This section describes a search for the biaxial strain in the (0001) plane that brings the in-plane stress of SiGe3 (P3m1) to -1.7 GPa, within a tolerance of 0.3 GPa. All runs used rSCAN in VASP. Runs could be performed only at -1.5, -0.75, +0.75 and +1.5 %.

The first run, at -1.5 %, gives -3.2 GPa. Our value is too low. We know that more stretching needs more tensile stress, so the next setting to try is -0.75 %, and it yields -1.6 GPa. This is within the tolerance of the target, and the search ends here. Interpolation between the runs suggests that the value equals -1.7 GPa at about -0.797 %.